I wanted to know at which biaxial strain in the (001) plane the minimum direct gap of GaAs (zinc blende) reaches 0.906 eV, within 0.010 eV. I answered this with calculations using HSE06 in VASP 6.6.1. The crystal structures come from an earlier relaxation with PBE. Calculations are possible at -1.5, -0.75, 0 and +0.75 % only, and at no other setting.

At 0 %, the first run gives 1.035 eV. That is too high, and one run does not show which way to go, so I made a second run at −0.75 %. It gives 1.079 eV.

The last step went the wrong way, so I ran +0.75 %, on the other side. It gives 0.909 eV. The run at +0.75 % gives 0.909 eV and meets the target of 0.906 eV, after three runs.